Aim: find the strain along [001] under uniaxial stress at which HgPdPb4 (I422) has a mean nearest-neighbour distance of 3.0114 Å (tolerance 0.0009 Å). Method: AM05, run in VASP 6.6.1. Possible settings for the runs: -2, -1, 0 and +1 % only.

The first calculation, at 0 %, comes out at 3.0173 Å. The result is too high, and stretching a crystal usually moves its atoms apart. Moved to −1 % accordingly, which gives 3.0113 Å. That meets the target of 3.0114 Å within tolerance. No further runs needed.